Finding the share of Hf replaced by Zr that gives HfO2 (P4_2/nmc) a chosen mean nearest-neighbour distance

Our question: at what share of Hf replaced by Zr does the mean nearest-neighbour distance of HfO2 (P4_2/nmc) reach 2.0860 Å, within 0.0010 Å? We answer it with WC calculations in SIESTA 5.4.2. The answer must come from the settings we can actually run. Those are 0, 25, 50, 75 and 100 %, and only those.

We start at 50 %. The result is 2.0684 Å. Too low. We need a second point to see which way the value moves. At 100 % it is 2.0855 Å. This is close enough to the target of 2.0860 Å. We stop here.